The aim is to find, among 11 crystals with the zinc-blende structure, one with a volume per atom of 13.2 Å³ (tolerance 1.0 Å³). Each candidate is calculated in turn with PBE+D4 in VASP.

Candidates with their known mean atomic mass:

```
candidate	mean atomic mass (u)
InSb	118.29
SiC	20.05
InAs	94.87
BeTe	68.31
BN	12.41
HgTe	164.09
CdTe	120.00
AlSb	74.37
BiSb	165.37
BAs	42.87
HgS	116.33
```

Earlier results for crystals with the zinc-blende structure show that those with a higher mean atomic mass mostly have a larger volume per atom. That guides the choice here.

The calculated volume per atom of BN, the first candidate, is 5.9 Å³.

Too low. Moving to a higher mean atomic mass, I ran BAs (mean atomic mass 42.87 u) and got 13.5 Å³.

That is close enough to 13.2 Å³ to be within the tolerance, so this crystal is the one sought.